Finding the share of Br replaced by Cl at which CsScBr3 (cubic perovskite) reaches a target density

The task is set for CsScBr3 (cubic perovskite). At which share of Br replaced by Cl does its density come to 4.345 g/cm³, within 0.040 g/cm³? Calculations with PET-MAD-S 1.6 in UPET are used to answer this. Calculations can be carried out at 0, 33.3, 66.7 and 100 %, and at no other settings.

A first run at 33.3 % gives 4.078 g/cm³. This result is too low. To find the direction, a second run is needed. At 0 %, it gives 4.325 g/cm³. The result is close enough to 4.345 g/cm³, and the search is complete.